Using HSE06@PBE in GPAW, I looked for the biaxial strain in the (110) plane at which the minimum direct gap of InAgI2 (I4/mcm) equals 1.19 eV to within 0.01 eV. Before these calculations, I had relaxed the crystal structures with r2SCAN. Only the following settings could be computed: -1, 0, +1 and +2 %.

I started at 0 % and got 1.27 eV. Too high, but a single run does not show which way the value moves. A second run at +1 % gives 1.36 eV. Fitting a straight line to the last two runs points to about −0.9 %. The nearest setting, −1 %, gives 1.20 eV. That is close enough to the target of 1.19 eV, so the search ends after three runs.